# Tuning the band gap of AgCSN (R3m) by share of S replaced by Te

For AgCSN (R3m) we search for the share of S replaced by Te that gives a band gap of 4.3 eV within 0.1 eV. Each run is a DD-r2SCANH calculation in VASP 6.6.1. We did not relax the structures again here. They come from an earlier relaxation with HSE06. The setup allows runs at 0, 33.3, 66.7 and 100 % and at nothing in between.

A first calculation at 0 % yields 4.7 eV. Because the first run already used an extreme setting and its value was too high, the search can only move in one direction. We tried 66.7 % next, which gives 4.0 eV.

A straight line through the last two runs reaches the target at about 38 %. The nearest setting we can use is 33.3 %, and it gives 4.3 eV. This is close enough to the target of 4.3 eV, and the search stops after three runs.